Question: at which share of Ge replaced by Hf does the lattice parameter a of GeSnN2 (Ima2) reach 5.6253 Å, within 0.0200 Å? Calculations with LDA in VASP 6.6.1 are used to answer it. For this search, runs are limited to 0, 25, 50, 75 and 100 %.

The first run, at 100 %, gives 5.9239 Å. The first run used the outermost setting and gave a value that is too high. Only settings on one side remain, so the next run uses 75 %. It gives 5.8380 Å. Still short of the target, so the setting is pushed further to 50 %. Result: 5.7585 Å.

The last two runs define a straight line that meets the target at about 8 %. At 0 %, the nearest setting available, the result is 5.5857 Å. With the target bracketed by 0 % and 50 %, the setting 25 % is tried next and gives 5.6689 Å. Final state of the search: no setting within the tolerance. The results for the neighbouring settings 0 % and 25 % enclose 5.6253 Å. Of the two, 0 % comes closest, at 5.5857 Å. The straight-line estimate for reaching the target is about 12 %.

The following table records each run in the sequence in which it was performed.

| share replaced (%) | a (Å) |
|---|---|
| 100 | 5.9239 |
| 75 | 5.8380 |
| 50 | 5.7585 |
| 0 | 5.5857 |
| 25 | 5.6689 |